**Selecting from tin-doped crystals by substitution energy**

This search goes through 10 tin-doped crystals to find a substitution energy of 0.63 eV, within 0.10 eV. One candidate is calculated at a time, using PBE in VASP.

The table below gives the change in volume per atom of every candidate, taken from earlier calculations.

```
candidate   crystal structure                      defect  change in volume (%)
Li2NbBiO6                 R-3  Sn-doped, cell of 40 atoms                 -0.70
Al2GaP3                    Cm  Sn-doped, cell of 24 atoms                  2.45
B2SbAs                    R3m  Sn-doped, cell of 28 atoms                 -0.14
VInB2O6                   R-3  Sn-doped, cell of 40 atoms                  2.44
Al2GaN3                P6_3mc  Sn-doped, cell of 48 atoms                  2.04
Al8Cu2PtIr               C222  Sn-doped, cell of 36 atoms                  1.37
AlCu3              Cu3Au type  Sn-doped, cell of 32 atoms                  3.09
TaNb2CN2                 P3m1  Sn-doped, cell of 24 atoms                  2.22
In                      I-43m  Sn-doped, cell of 29 atoms                 -0.12
GaInAsP                   R3m  Sn-doped, cell of 32 atoms                  2.32
```

The search relies on a trend seen in earlier results for tin-doped crystals. Those with a larger change in volume per atom mostly have a higher substitution energy.

The first calculation, for Sn-doped Al2GaP3, gives 1.99 eV. Too high. The search moves to a smaller change in volume per atom and takes Sn-doped Al2GaN3 (2.04 %). Its result is 3.49 eV. The rule of thumb fails for Sn-doped Al2GaN3, whose result moved away from the target. The change in volume per atom is only part of the picture. The search goes on. Since the value is too high, Sn-doped B2SbAs is chosen next for its smaller change in volume per atom, -0.14 %. It gives 0.70 eV. That settles it: this is the crystal that was looked for.